**On the biaxial strain in the (110) plane required for a specified density in Cu3N (ReO3 type)**

For Cu3N (ReO3 type), the biaxial strain in the (110) plane is to be found at which the density equals 6.27 g/cm³ within 0.01 g/cm³. To this end, a series of calculations is performed in the unnamed code with r2SCAN+D3(BJ)-ATM. Runs were possible at -1.6, -0.8, 0, +0.8 and +1.6 % only, and the discussion below is confined to these settings.

At -1.6 %, the initial calculation yields a value of 6.41 g/cm³. At 0 %, the calculation gives 6.32 g/cm³. This setting was selected because the preceding value was too high and because stretching a crystal usually lowers its density. A straight line through the last two results reaches the target at about +0.89 %. The nearest available setting is +0.8 %, which gives 6.27 g/cm³. The result agrees with the target of 6.27 g/cm³ to within the tolerance, so no further runs are required.

In summary, the complete sequence of runs is set out in the following table.

| strain (%) | density (g/cm³) |
|---|---|
| -1.6 | 6.41 |
| 0 | 6.32 |
| 0.8 | 6.27 |